## Tuning the volume per atom of NbW4Mo2 (Cm) by biaxial strain in the (001) plane

We look for the biaxial strain in the (001) plane at which the volume per atom of NbW4Mo2 (Cm) reaches 16.37 Å³, within 0.04 Å³, using PBEsol in VASP. We can run at -1.5, 0, +1.5 and +3 % only.

Starting at 0 %, the calculation yields 15.82 Å³. The value so far is too low. Since stretching a crystal usually gives it more volume, the next run uses +1.5 %, which gives 16.10 Å³. From a straight line through the two latest results, the target should lie near +2.9 %. The closest setting, +3 %, gives 16.39 Å³. This lies within the tolerance of the target, so the search ends after three runs.